The aim here is to find the pressure for which MgGeO2 (C2/m) has an effective hole mass of 0.600 mₑ, to within 0.005 mₑ. Calculations were carried out with VASP 6.6.1 at the rev-vdW-DF2 level. Runs are available at 0, 5, 10 and 20 GPa and at no other settings.

The first run, at 0 GPa, gives 0.691 mₑ. Since the first run was made at an extreme setting and the value obtained was too high, the remaining settings all lie on one side. Of these, 5 GPa is the next, and it gives 0.631 mₑ.

The previous step fell short of the target while moving the right way. The next setting, 10 GPa, gives 0.613 mₑ. The change is in the correct direction but too small. A run at 20 GPa, further along, gives 0.597 mₑ. The search therefore ends at 20 GPa, with 0.597 mₑ, after four runs.